The task: find the biaxial strain in its plane at which the ionisation energy of MgSnP2S6 (single layer) comes to 5.660 eV, within 0.010 eV. The runs use PBEsol in Quantum ESPRESSO. For this search, the available settings are -1.6, -0.8, 0, +0.8 and +1.6 %. Values in between cannot be calculated.

We start at +1.6 %. The result is 5.781 eV.

At the end of the range, the first run gave a value that is too high. That leaves settings on one side only. Next is 0 %, which gives 5.662 eV.

That is close enough to 5.660 eV. The search stops after two runs.